We have 10 crystals that contain aluminium. We want one with a formation energy of −0.24 eV/atom, give or take 0.03 eV/atom. Each candidate is calculated in turn with PBEsol in Quantum ESPRESSO.

The volume per atom of every candidate is known from earlier calculations. Here they are.

```
candidate    structure  volume per atom (Å³)
Al2GaB5N8           Pm                 7.676
Al2GaB3N6         P31m                 8.323
Al2GaIn5Se8         C2                25.342
AlGaCu2O4        P-31m                10.396
Al4NiCuPt2        Cmmm                13.307
Al3NiRhIr         P3m1                12.887
TaAlNi            Cmmm                14.130
Al2W3Mo3           R32                15.011
Al4AsN3           P3m1                13.291
Al8CoCu3            C2                14.112
```

We know something from earlier results. In crystals that contain aluminium, the formation energy is mostly higher when the volume per atom is larger. The search uses this. First candidate: Al2W3Mo3, with a formation energy of −0.16 eV/atom. Above the target, so we move to a smaller volume per atom. TaAlNi (14.130 Å³) yields −0.25 eV/atom. The target was −0.24 eV/atom. This crystal meets it, so the search stops here.